This search covers 15 crystals that contain bismuth. The target is a formation energy of -2.81 eV/atom, within 0.10 eV/atom. We run PBEsol in VASP 6.6.1 for one candidate at a time. We already know the mean atomic mass of all candidates. The table gives it.

| candidate | mean atomic mass (u) |
|---|---|
| Au2Bi (P6_3/mmc) | 201 |
| RhBi2 (P2_1/c) | 174 |
| Bi2Se3 (Pnma) | 131 |
| KHfTiBiO6 (F-43m) | 57 |
| LiTi2BiO6 (R3) | 41 |
| KNb2BiO6 (P4/mmm) | 53 |
| LiSnBi (half-Heusler) | 112 |
| LaAl2BiO6 (P4/mmm) | 50 |
| LaTi2BiO6 (R32) | 54 |
| Ag3AuBi3Sb (Pmm2) | 159 |
| Y2BiP3 (P-6m2) | 80 |
| AuBiS2 (P3m1) | 118 |
| DyPtBi (half-Heusler) | 189 |
| Ba2Mn2Bi2O (P6_3/mmc) | 117 |
| Ca12BiSb3P2O3 (Fmm2) | 55 |

We use a trend from earlier results. In crystals that contain bismuth, a higher mean atomic mass usually comes with a higher formation energy.

Candidate 1 is Bi2Se3. We get a formation energy of -0.36 eV/atom. Too high. We move to a lower mean atomic mass and choose LaAl2BiO6, whose mean atomic mass is 50 u. The result is -2.80 eV/atom. This is the crystal we were looking for.